At which pressure does the density of NiSe (NiAs type) reach 7.587 g/cm³, within 0.020 g/cm³? We answer this with calculations using PET-OMat-S in UPET 0.3.1. The available settings are 0, 2.5, 5 and 7.5 GPa. Values between them cannot be run.

The first setting tried is 0 GPa, which gives 7.425 g/cm³. At this point the result is too low. It is known that pressure raises the density. Applying this, the next setting is 2.5 GPa, and the run gives 7.591 g/cm³. This is within the tolerance, so the search ends.